This search concerned the share of Ag replaced by Na needed for CuAgCl2 (P3m1) to reach a density of 4.04 g/cm³, within 0.09 g/cm³. The density was calculated with PBEsol, using Quantum ESPRESSO 7.5. The calculations were restricted to the settings 0, 33.3, 66.7 and 100 %, and no other values were accessible.

The search began at 100 %, which gave 2.88 g/cm³. Since the first run was at the limit of the range and gave too low a value, every remaining candidate lay on one side of it. The following run used 66.7 % and returned 3.47 g/cm³. A linear estimate from the last two runs put the target at about 35 %, so the next run was made at the nearest available setting, 33.3 %. It gave 4.09 g/cm³. The run at 33.3 % gave 4.09 g/cm³, which met the target of 4.04 g/cm³ after three runs in all.